Finding the strain along [11-20] under uniaxial stress that gives SiC (P3m1) a chosen density

The question here is at which strain along [11-20] under uniaxial stress the density of SiC (P3m1) reaches 3.16 g/cm³, within 0.01 g/cm³. I answered it with AM05 calculations in VASP. Runs are possible only at the following settings: -3, -1.5, 0, +1.5 and +3 %.

The first run, at 0 %, gives 3.22 g/cm³. So far the result is too high. Since stretching a crystal usually lowers its density, the next setting should be +1.5 %. The run with +1.5 % gives 3.19 g/cm³. Following a straight line through the last two points, the target lies near +3.0 %. The next run is therefore at +3 %. It gives 3.16 g/cm³. The target of 3.16 g/cm³ is met within the tolerance. The search took three runs.